At which pressure does the volume per atom of TiRu (CsCl type) come to 14.220 Å³, within 0.020 Å³? The question is addressed by calculations with PBEsol, carried out in SIESTA 5.4.2. Runs can be carried out at 0, 3, 6 and 9 GPa, and at no other settings.

Starting at 3 GPa, the calculation returns 14.042 Å³. Given that pressure lowers the volume per atom, and that the present value is too low, the setting 0 GPa follows. Its result is 14.217 Å³. With this value inside the tolerance, no further runs are needed.